To find which of 16 crystals that contain zirconium reaches a mean nearest-neighbour distance of 2.79 Å within 0.04 Å, the candidates are calculated one after another with Quantum ESPRESSO 7.5 at the revPBE level. The following table records the mean atomic mass, already known for every candidate.

<table>
<tr><th>candidate</th><th>mean atomic mass (u)</th></tr>
<tr><td>Zr6SiSnB (P-6)</td><td>78.33</td></tr>
<tr><td>Zr3Si (Cu3Au type)</td><td>75.44</td></tr>
<tr><td>ZrN (rock salt)</td><td>52.62</td></tr>
<tr><td>ZrO (rock salt)</td><td>53.61</td></tr>
<tr><td>ZrPdSn (half-Heusler)</td><td>105.45</td></tr>
<tr><td>ZrNiRuSi2 (I-4m2)</td><td>61.43</td></tr>
<tr><td>ZrC (rock salt)</td><td>51.62</td></tr>
<tr><td>ZrRu (CsCl type)</td><td>96.15</td></tr>
<tr><td>ZrO2 (P4_2/nmc)</td><td>41.07</td></tr>
<tr><td>ZrS (rock salt)</td><td>61.64</td></tr>
<tr><td>ZrHfC2 (P4/mmm)</td><td>73.43</td></tr>
<tr><td>PbZrO3 (cubic perovskite)</td><td>69.28</td></tr>
<tr><td>ZrHf (WC type)</td><td>134.86</td></tr>
<tr><td>Zr3Hf (Cu3Au type)</td><td>113.04</td></tr>
<tr><td>ZrPtRuSi2 (I-4m2)</td><td>88.71</td></tr>
<tr><td>Zr3Al (Cu3Au type)</td><td>75.16</td></tr>
</table>

Earlier results for crystals that contain zirconium show that those with a higher mean atomic mass mostly have a larger mean nearest-neighbour distance, and this trend guided the choice of candidates.

The first candidate is ZrNiRuSi2, whose mean nearest-neighbour distance comes out as 2.46 Å.

Too low a result leads next to Zr6SiSnB, whose mean atomic mass of 78.33 u is higher, and the calculation gives 2.73 Å.

The linear estimate points to a mean atomic mass of about 82.09 u, and among the crystals still available ZrPtRuSi2, at 88.71 u, lies closest. It gives 2.50 Å.

That ZrPtRuSi2 moves the result away from the target shows the limits of the rule of thumb, since the mean atomic mass is not all that counts. Because the last value is too low, ZrPdSn is chosen next for its higher mean atomic mass of 105.45 u, yielding 2.78 Å.

As this result meets the target within the tolerance, this crystal is the one being looked for, and the search was complete after four runs.